The question is which of 12 crystals that contain cadmium has a minimum direct gap of 1.73 eV, within 0.04 eV. I calculate the minimum direct gap with r2SCAN in VASP, one candidate at a time.

Each candidate's mean atomic mass, already known beforehand, is in the table below.

```
candidate,mean atomic mass (u)
Be3CdO4 (I-42m),25.4
CaCd2As2 (P-3m1),82.9
Cd4SiSnO8 (F-43m),51.7
CdAg2SnS4 (I-42m),71.9
Mg2CdGe3O6 (Cm),39.6
Cs4CdAsP (R3m),107.1
Mg3Cd3Te4S2 (Pm),82.1
CdSnO3 (R32),55.8
Cd3HgSe4 (P3m1),106.7
Cd5Te2Se2S (Imm2),100.7
BeCd5Se3S3 (P3m1),75.3
Cd3TeS2 (Cmc2_1),88.2
```

I let earlier results for crystals that contain cadmium guide the choice. In those, the minimum direct gap is mostly smaller where the mean atomic mass is higher.

My first calculation is for Cd4SiSnO8 and gives 1.15 eV. Too low, so I move to a lower mean atomic mass. Mg2CdGe3O6 has 39.6 u and comes out at 1.73 eV. It falls within the tolerance, so this crystal is the one, found after two runs.